This section looks for the biaxial strain in the (001) plane at which Mg3CdO4 (Pm-3m) has a strain normal to the plane of -1.5 %. A deviation of 0.2 % is allowed. The calculations use PET-OMAD-S in UPET. Results can be computed for -2, -1, +1 and +2 %, but not for any other setting.

At +1 %, the first run gives -0.8 %. So far the result is too high. Since a crystal that is stretched in a plane usually gets thinner across it, the next setting should be +2 %. The run with +2 % gives -1.5 %. The target of -1.5 % is met within the tolerance. The search took two runs.